PBEsol calculations in VASP 6.6.1 are run one candidate at a time to find which of 8 films that contain silicon has an ionisation energy of 4.588 eV, within 0.050 eV. Each candidate's mean nearest-neighbour distance, known from earlier calculations, is given in the following table.

| candidate | crystal structure | film | mean nearest-neighbour distance (Å) |
|---|---|---|---|
| Mg6SiGe2(001) | Immm | 13.5 Å | 2.721 |
| Al2SiO5(001) | Cmcm | 4.5 Å | 1.740 |
| Si2GeC(100) | Pmn2_1 | 8.5 Å | 1.992 |
| HfSiC2(11-20) | R3m | 4.9 Å | 1.922 |
| Si2CN4(100) | Aea2 | 11.0 Å | 1.483 |
| Mg6SiSn2(001) | Immm | 21.0 Å | 2.788 |
| AlSiP3(001) | Pnma | 9.1 Å | 2.240 |
| HfSiSe(100) | P4/nmm | 7.2 Å | 2.595 |

Among films that contain silicon, a larger mean nearest-neighbour distance has mostly gone with a lower ionisation energy in earlier results. The search uses this as a guide.

Al2SiO5(001) is the first candidate. Its ionisation energy is 5.251 eV. Too high. Next comes Si2GeC(100), whose mean nearest-neighbour distance is larger at 1.992 Å, and it gives 4.831 eV. Using a straight line through the last two results, the target mean nearest-neighbour distance is about 2.138 Å. Among the remaining candidates AlSiP3(001) is closest, at 2.240 Å, and yields 5.153 eV. AlSiP3(001) moved the result away from the target. Mean nearest-neighbour distance is evidently not the only factor, and the search continues. Since the result is too high, HfSiSe(100) is chosen for its larger mean nearest-neighbour distance (2.595 Å). It gives 4.616 eV. The search is complete, since this crystal's result is within the tolerance.